At which thickness of a film with (010) faces does the band gap of MgZnO2 (Pmc2_1) reach 1.621 eV, within 0.020 eV? I answer this with PBEsol calculations in the unnamed code. I can run calculations only at the following settings: 5.6, 11.2, 16.8 and 22.4 Å.

My first run is at 5.6 Å. It gives 2.093 eV. My first run used the setting at one end of the range, and its result came out too high. That leaves only settings on one side, so I ran 11.2 Å next, which gives 1.734 eV. The value moved the right way but stopped short, so I try 22.4 Å, further along. It gives 1.613 eV. The value is close enough to 1.621 eV, so I end the search after three runs.